We look for a Debye temperature of 497.27 K, within 10.00 K, among 10 crystals of the CsCl type. Each candidate gets its own PET-OMat-S calculation in UPET.

Below are the candidates with their volume per atom, taken from earlier calculations.

| candidate | volume per atom (Å³) |
|---|---|
| MnCo | 11.6 |
| ScAg | 20.3 |
| TiCo | 13.3 |
| TaCo | 14.6 |
| ZnIr | 14.0 |
| ZnRh | 13.8 |
| CoGe | 12.5 |
| CoSn | 15.7 |
| TaNb | 18.3 |
| NbMo | 16.9 |

We rely on a trend seen in crystals of the CsCl type. There, the Debye temperature is mostly lower when the volume per atom is larger. The trend applies only to crystals of the CsCl type.

We start with TaNb, which gives 155.70 K. The result is below the target, so we pick a crystal with a smaller volume per atom. This is MnCo, with 11.6 Å³. It yields 502.25 K. This crystal is the one we were looking for. The search ends after two runs.